Crystals of space group P4mm screened for a target mean nearest-neighbour distance

Task: among 11 crystals of space group P4mm, find one with a mean nearest-neighbour distance of 3.17 Å ± 0.03 Å. Candidates are calculated one by one with SevenNet-0 in SevenNet. The candidates are listed with their known mean atomic masses:

| candidate | mean atomic mass (u) |
|---|---|
| ReMoO6 | 47.3 |
| CoNiPtRu | 103.4 |
| Li2Be2CS | 12.7 |
| SrZrIn3Sn3 | 109.9 |
| BaCaTi2O6 | 36.9 |
| ZrPbS2F2 | 66.8 |
| NiCu2Ag | 73.4 |
| KSnO3 | 41.2 |
| MgTiO3 | 24.0 |
| Ba2ZrTiO6 | 51.0 |
| ZrNbPb2O6 | 69.5 |

Previous results show that, for crystals of space group P4mm, the mean atomic masses and mean nearest-neighbour distances mostly rise together: a higher mean atomic mass goes with a larger mean nearest-neighbour distance. The choice was made accordingly.

The first candidate is ZrPbS2F2. Its mean nearest-neighbour distance comes out as 2.53 Å. The value falls short of the target. A higher mean atomic mass is chosen, that of SrZrIn3Sn3 (109.9 u), giving 3.17 Å. This matches the target within the tolerance, and the search ends with this crystal.